This search fixes the strain along [010] under uniaxial stress for which AlGa2As3 (Imm2) reaches a mean nearest-neighbour distance of 2.4504 Å, give or take 0.0004 Å. Calculations: GFN1-xTB, tblite 0.8.0. We can run the calculations only at 0, +1, +2 and +3 %.

The run at +3 % gives 2.4529 Å. So far the value is too high, and stretching a crystal usually moves its atoms apart. This points to +1 % as the next setting. It gives 2.4476 Å. A straight line through the last two runs reaches the target at about +2.1 %. The nearest available setting is +2 %, and it gives 2.4505 Å. This is within the tolerance, so the search stops here.

The following table collects the runs above in chronological order.

| strain (%) | mean nearest-neighbour distance (Å) |
|---|---|
| 3 | 2.4529 |
| 1 | 2.4476 |
| 2 | 2.4505 |